# A search over the share of Cl replaced by H for a target transverse speed of sound in LiCl (rock salt)

Here I looked for the share of Cl replaced by H that gives LiCl (rock salt) a transverse speed of sound of 4.8 km/s, allowing a deviation of 0.2 km/s. All runs used PBE in Quantum ESPRESSO 7.5. One thing to be aware of is that the setting cannot be varied freely. Runs are possible at 0, 25, 75 and 100 % and at no other values.

A first run at 100 % gives 7.2 km/s. Starting at an extreme setting has a useful consequence here: the value was too high, so every remaining candidate lies on the same side. The next run used 75 % and returned 4.9 km/s. Since this is within the tolerance, the search is finished, with two runs in total.